## Which pressure gives LiHfTiBiO6 (F-43m) the wanted minimum direct gap

The question here is which pressure brings the minimum direct gap of LiHfTiBiO6 (F-43m) to 1.472 eV, within 0.010 eV. I ran LDA in GPAW 26.7.0 to find it. The crystal structures were relaxed beforehand with r2SCAN, not with the method used here. The available runs cover 0, 3, 6, 9 and 12 GPa and nothing in between.

Starting at 0 GPa, I obtain 1.280 eV. My first run used a setting at one end of the available range, and the value came out too low. That left only the settings on one side. I ran 3 GPa next, and it gave 1.333 eV. Drawing a straight line through the last two results puts the target at about 10.9 GPa. At 12 GPa, the nearest setting I can use, the result is 1.477 eV. That is close enough, so no further runs were needed.